The search covers 12 crystals that contain oxygen. The target is an elastic constant C44 of 28 GPa with a tolerance of 2 GPa, and each candidate is calculated singly with MACE-MPA-0 in MACE.

The table below lists the formation energy for each candidate. These values come from earlier calculations.

```
candidate          structure  formation energy (eV/atom)
Sr3ZnO                 Pm-3m                       -1.14
Ca8ZnSnO10              R-3m                       -2.70
KNaTaNbO6                 R3                       -2.68
Mg3SeO6                  R-3                       -2.09
In2Cd2O5            P6_3/mmc                       -1.43
HfTiGe2O6             P4/mmm                       -2.19
LaAlO3      cubic perovskite                       -3.46
CaHfO3      cubic perovskite                       -3.41
MgO                 wurtzite                       -2.76
GaInCu2O4              P-3m1                       -1.33
BaPbO2                  R-3m                       -1.56
Lu2YAlO6                 R32                       -3.39
```

Among crystals that contain oxygen, a higher formation energy mostly goes with a smaller value of the elastic constant C44, according to earlier results. The search uses this relation.

1. Lu2YAlO6 is calculated first. The result is 33 GPa.
2. This result is too high. A crystal with a higher formation energy is taken next. This is MgO, with a formation energy of -2.76 eV/atom, and it gives 56 GPa.
3. The rule of thumb fails for MgO, whose result lies further from the target. Other factors besides the formation energy must play a role. The search proceeds. Since the result is too high, a candidate with a higher formation energy is chosen. Mg3SeO6 has a formation energy of -2.09 eV/atom and gives 76 GPa.
4. With Mg3SeO6, the value moved away from the target instead of toward it. The formation energy does not account for everything. The search is continued. Since the result is too high, a candidate with a higher formation energy is chosen. Sr3ZnO has a formation energy of -1.14 eV/atom and gives 28 GPa.

With this result the sought crystal is found. The search is complete.